The biaxial strain in the (100) plane at which ZnCdSeS (Pmm2) attains a chosen band gap

For ZnCdSeS (Pmm2), we searched for the biaxial strain in the (100) plane that brings the band gap to 0.661 eV, allowing a deviation of 0.010 eV, using PBEsol as implemented in FLEUR. Runs are available at 0, +0.75, +1.5 and +2.25 % and at no other settings.

The first run, at 0 %, gives 0.898 eV. Because the first run was already at a limit of the range and came out too high, the remaining choices all fall on one side. +0.75 % was next in line and produced 0.821 eV. Following a straight line through the two most recent runs, we expect the target around +2.31 %. At +2.25 %, the nearest available setting, we obtain 0.655 eV. The value 0.655 eV at +2.25 % is close enough to 0.661 eV, which completes the search in three runs.